Calculations with r2SCAN in VASP 6.6.1, made for one candidate at a time, are used to identify which of 12 crystals of space group P3m1 has an effective electron mass of 1.72 mₑ, within 0.03 mₑ. The crystal structures were relaxed beforehand with PBE.

The following table lists the band gap of each candidate, known from earlier calculations.

\begin{tabular}{lr}
\hline
candidate & band gap (eV) \\
\hline
ScGaBN3 & 2.500 \\
Cd8TeSe7 & 0.934 \\
Na3Li3Bi2 & 0.617 \\
GaInBN3 & 1.041 \\
YAl2InN4 & 1.820 \\
YAl4BN6 & 3.024 \\
Na3Li3Sb2 & 1.327 \\
Na3Li3As2 & 1.231 \\
YAlBN3 & 1.747 \\
Al2InBN4 & 1.508 \\
Si5SnC6 & 0.632 \\
LuYO3 & 4.853 \\
\hline
\end{tabular}

Guided by earlier results for crystals of space group P3m1, in which a larger band gap mostly came with a larger effective electron mass, the search picks its candidates accordingly.

The first candidate is Si5SnC6, with a calculated effective electron mass of 0.30 mₑ. A larger band gap is needed after this low result, and YAl4BN6, at 3.024 eV, is calculated next, giving 1.70 mₑ. This crystal is therefore the one sought, and the search ends.